# The lattice parameter a of MgTe (rock salt) as a function of share of Te replaced by S

The question is which share of Te replaced by S gives MgTe (rock salt) a lattice parameter a of 5.736 Å, within 0.040 Å. Runs at several settings with PET-OMAD-S in UPET answer it. For reference, the available settings are 0, 25, 50, 75 and 100 %, and no others.

The first run, at 75 %, gives 5.402 Å. This is too low. One run does not show which way to go, so a second run is made at 25 %. It gives 5.754 Å. That is close enough to the target of 5.736 Å, and the search stops here.